Finding the pressure that gives Si2GeC (P3m1) a chosen volume per atom

The volume per atom of Si2GeC (P3m1) is to be brought to 14.670 Å³, within 0.040 Å³, by a suitable choice of pressure. The calculations use PBEsol in Quantum ESPRESSO 7.5. For this question the available settings are 0, 2, 4 and 6 GPa. No other values can be computed.

Starting at 0 GPa, the calculation gives 14.953 Å³. Here the value is too high, and pressure lowers the volume per atom. This points to 2 GPa as the next setting, which yields 14.662 Å³. Since this falls within the tolerance, the search is complete after two runs. Interpolated between the runs, the setting that gives exactly 14.670 Å³ is close to 1.95 GPa.